**A target longitudinal speed of sound and where to find it among crystals of space group P-4m2 that contain tellurium**

The task is to find, among 14 crystals of space group P-4m2 that contain tellurium, one with a longitudinal speed of sound of 3.10 km/s (within 0.05 km/s). Candidates are calculated one by one using r2SCAN in VASP 6.6.1. From earlier calculations, we already know the volume per atom of every candidate. The table lists them.

```json
[
  {"candidate": "Mg2TeSe", "volume per atom (Å³)": 29.757},
  {"candidate": "Th2AsPTe2", "volume per atom (Å³)": 27.145},
  {"candidate": "In3CuP2Te2", "volume per atom (Å³)": 27.922},
  {"candidate": "In3AuP2Te2", "volume per atom (Å³)": 29.368},
  {"candidate": "GaAgTe2", "volume per atom (Å³)": 30.674},
  {"candidate": "HgCdTe2", "volume per atom (Å³)": 35.410},
  {"candidate": "In3AuSb2Te2", "volume per atom (Å³)": 34.326},
  {"candidate": "Cd4Te3Se", "volume per atom (Å³)": 33.661},
  {"candidate": "In3AgP2Te2", "volume per atom (Å³)": 29.593},
  {"candidate": "Al3CuAs2Te2", "volume per atom (Å³)": 25.030},
  {"candidate": "TlCuTe2", "volume per atom (Å³)": 31.535},
  {"candidate": "Hg4Te3Se", "volume per atom (Å³)": 34.063},
  {"candidate": "In3AgSb2Te2", "volume per atom (Å³)": 34.657},
  {"candidate": "MgHgTe2", "volume per atom (Å³)": 34.602}
]
```

We can use a trend seen before in crystals of space group P-4m2 that contain tellurium: a larger volume per atom mostly comes with a lower longitudinal speed of sound. It points to the next candidate.

The search opens with GaAgTe2, whose longitudinal speed of sound is 3.44 km/s. The last result sits above the target. Next comes TlCuTe2, with its larger volume per atom of 31.535 Å³, and it gives 3.10 km/s. This crystal meets the target, and we stop.